Screening crystals that contain indium by formation energy

Which of 11 crystals that contain indium has a formation energy of -1.84 eV/atom, within 0.03 eV/atom? The formation energy is calculated with PBE in GPAW 26.7.0, one candidate at a time.

For all candidates, the mean atomic mass is known in advance:

<table>
<tr><th>candidate</th><th>structure</th><th>mean atomic mass (u)</th></tr>
<tr><td>InCd</td><td>WC type</td><td>113.61</td></tr>
<tr><td>InAuSe2</td><td>P3m1</td><td>117.43</td></tr>
<tr><td>Y2Sc3In3N8</td><td>Cmm2</td><td>48.07</td></tr>
<tr><td>InTlCu2Se2S2</td><td>P-4</td><td>83.54</td></tr>
<tr><td>ScInTe3</td><td>Cc</td><td>108.52</td></tr>
<tr><td>AlIn3O6</td><td>R32</td><td>46.74</td></tr>
<tr><td>Lu2Al3In3</td><td>Pmm2</td><td>96.92</td></tr>
<tr><td>CeIn2As2</td><td>P-3m1</td><td>103.92</td></tr>
<tr><td>In2AsP</td><td>R3m</td><td>83.88</td></tr>
<tr><td>InSe</td><td>rock salt</td><td>96.90</td></tr>
<tr><td>In3SbAs2</td><td>Pm</td><td>102.68</td></tr>
</table>

The choice of candidate rests on a trend from earlier results for crystals that contain indium. Those with a higher mean atomic mass mostly show a higher formation energy. The first candidate is InAuSe2, with a formation energy of -0.27 eV/atom. This is too high, so the next candidate has a lower mean atomic mass: AlIn3O6, at 46.74 u. It gives -1.85 eV/atom. Its value matches the target of -1.84 eV/atom within the tolerance, so this is the crystal we were looking for.